The question is which of 9 films that contain phosphorus has an ionisation energy of 4.759 eV, within 0.050 eV. The ionisation energy was calculated for one candidate at a time, with PBE+D4 in CP2K 2026.2.

Earlier calculations provide the band gap for every candidate, as shown in the following table.

```
candidate      crystal structure                     film  band gap (eV)
P3N5(100)                   Imm2                    5.2 Å           1.62
In5Sb2P3(110)                  –  10 Å, Sb at the surface           0.17
GaP(110)             zinc blende                    7.7 Å           1.27
In5P3N2(110)                   –   10 Å, N at the surface           0.19
BP(11-20)               wurtzite                    4.8 Å           0.27
InP(110)                       –   10 Å, P at the surface           1.09
In3SbP2(010)                Imm2                   13.1 Å           0.43
In5As2P3(110)                  –  10 Å, As at the surface           0.92
Cd2AsP(010)                    –    8 Å, P at the surface           0.65
```

As a guide, earlier results for films that contain phosphorus suggest that a larger band gap usually goes with a higher ionisation energy, and candidates are chosen on that basis.

For the first candidate, InP(110), the ionisation energy comes out as 5.126 eV. Since the result is above the target, I chose a crystal with a smaller band gap, namely In5As2P3(110) (0.92 eV), which gave 4.736 eV. With this result, the crystal sought has been found, after two runs.